Among 12 crystals of space group P6/mmm, one with a maximum atomic spin moment of 1.139 μB, within 0.100 μB, is to be found. Candidates are calculated one at a time with r2SCAN in VASP. Structures were relaxed beforehand with PBE, not with the method used here.

Values of density of states near the Fermi level from earlier calculations are given for each candidate in the table below.

```
candidate  DOS within 0.2 eV of the Fermi level (states/eV per atom)
LaFe3Sn2                                                       0.680
LuRu5                                                          0.965
LuCo3P2                                                        0.517
LaRu3Pb2                                                       0.891
FeGe                                                           0.539
LaOs3Pb2                                                       0.891
GdCo5                                                          1.261
ZrCo3P2                                                        0.688
ScCo3P2                                                        0.508
PrHg2                                                          1.335
LaCo5                                                          1.334
ScNi5                                                          0.759
```

Previous results for crystals of space group P6/mmm indicate that a higher density of states near the Fermi level mostly comes with a larger maximum atomic spin moment. Candidates were chosen with this in mind. For LaOs3Pb2, taken first, the maximum atomic spin moment is 0.841 μB. The value lies below the target. A higher density of states near the Fermi level is therefore sought, and LuRu5, at 0.965 states/eV per atom, gives 1.209 μB. The target of 1.139 μB is met by this crystal. The search is complete after two runs.